To find which of 13 films that contain strontium came to an electron affinity of 1.726 eV, within 0.060 eV, candidates were calculated singly in VASP 6.6.1 with r2SCAN. The crystal structures had been relaxed with PBEsol before these calculations.

The following table lists the band gap of every candidate, as obtained in earlier calculations.

\begin{tabular}{lrrr}
\hline
candidate & crystal structure & film & band gap (eV) \\
\hline
Cs5Sr2Sb3(100) & I4/mmm & 11.7 Å & 0.4 \\
Sr3H2F4(111) & – & 10 Å, H at the surface & 5.0 \\
Sr2Ca2H7Br(010) & – & 14 Å, Br at the surface & 3.6 \\
SrCd2SbAs(11-20) & – & 9 Å, As at the surface & 0.9 \\
SrS(001) & rock salt & 14.9 Å & 2.8 \\
SrCuSb(11-20) & P6\_3/mmc & 4.5 Å & 1.3 \\
SrZn2Sb2(11-20) & P-3m1 & 6.7 Å & 0.7 \\
BaSrCl4(101) & P4/mmm & 16.3 Å & 5.7 \\
Sr2Zn2AsPF2(100) & – & 8 Å, P at the surface & 1.6 \\
Sr2Zn2SbAsF2(100) & – & 8 Å, Sb at the surface & 0.7 \\
SrCd2Sb2(11-20) & P-3m1 & 9.4 Å & 1.0 \\
SrZn2SbAs(11-20) & P3m1 & 8.7 Å & 1.1 \\
SrCa4S5(11-20) & R-3m & 8.1 Å & 2.7 \\
\hline
\end{tabular}

The choice of candidates followed earlier results for films that contain strontium, in which a larger band gap mostly came with a smaller electron affinity.

The calculation for SrCuSb(11-20), the starting candidate, gave 2.623 eV.

Since the value exceeded the target, the next candidate was Sr2Ca2H7Br(010), with a larger band gap of 3.6 eV. Its result was 2.498 eV.

Too high. The search moved to a larger band gap and chose BaSrCl4(101), at 5.7 eV, which gave 1.712 eV.

This was the crystal sought, and the search ended after three runs.